I am searching 11 scandium vacancies for a defect formation energy of 5.5 eV, within 0.4 eV, calculating one candidate at a time with PBE in GPAW 26.7.0.

I collected the outward shift of the neighbours of the candidates from earlier calculations:

| candidate | crystal structure | defect | mean outward shift of neighbours (Å) |
|---|---|---|---|
| ScAlN2 | P-4m2 | Sc vacancy, cell of 31 atoms | 0.2 |
| ScTaO4 | Cmmm | Sc vacancy, cell of 23 atoms | 0.1 |
| Sc3Ga8Au3 | Immm | Sc vacancy (18-fold site), cell of 27 atoms | 0.0 |
| ScN | rock salt | Sc vacancy, cell of 31 atoms | 0.1 |
| ScRh3B | Pm-3m | Sc vacancy, cell of 39 atoms | 0.0 |
| ScTaB4 | Pmmm | Sc vacancy, −1.5% biaxial strain in the (001) plane, cell of 23 atoms | 0.0 |
| LiScSn | half-Heusler | Sc vacancy, cell of 23 atoms | -0.9 |
| ScGaS3 | – | Sc vacancy, sheet, cell of 34 atoms | 0.0 |
| NaScO2 | R-3m | Sc vacancy, cell of 27 atoms | 0.2 |
| ScNbB2 | Pmc2_1 | Sc vacancy, cell of 31 atoms | 0.0 |
| Sc2MnSe4 | spinel | Sc vacancy, cell of 27 atoms | 0.1 |

From what I have seen before for scandium vacancies, the outward shift of the neighbours and the defect formation energy tend to rise together. I pick candidates on that basis.

The first candidate is the Sc vacancy in ScAlN2, and its defect formation energy comes out as 8.6 eV. That is too high, so next is a crystal with a smaller outward shift of the neighbours: the Sc vacancy in Sc3Ga8Au3, at 0.0 Å. It gives 1.7 eV. To bring the value up I chose the Sc vacancy in ScN, whose outward shift of the neighbours of 0.1 Å is larger. Its result is 5.4 eV. Close enough to 5.5 eV. This is the one.